Here the goal is a lattice parameter c of 7.8521 Å for BaTi2PbO6 (P4/mmm), to within 0.0100 Å, by adjusting the pressure. I did the calculations with optB88-vdW in SIESTA 5.4.2. For this I'm restricted to runs at 0, 5, 10 and 15 GPa.

First I tried 0 GPa. That gives 7.9791 Å. The result so far is too high, and pressure usually shortens the lattice parameters. That points to 10 GPa, and the run there gave 7.8459 Å. That falls inside the tolerance, and the search took two runs in total.